## Tuning the band gap of W3MoS8 (P-6m2) by strain along [0001] under uniaxial stress

The band gap of W3MoS8 (P-6m2) should come to 0.68 eV, within 0.01 eV. I search over the strain along [0001] under uniaxial stress, with LDA in FLEUR MaX-R8.1. Before computing the values, I relaxed the structures with PBE+D3(BJ). I have no settings other than -1.2, 0, +1.2 and +2.4 % to work with.

The first run, at 0 %, gives 0.75 eV. Too high, direction unknown. I try -1.2 % and get 0.68 eV. That meets the target of 0.68 eV, and I end the search.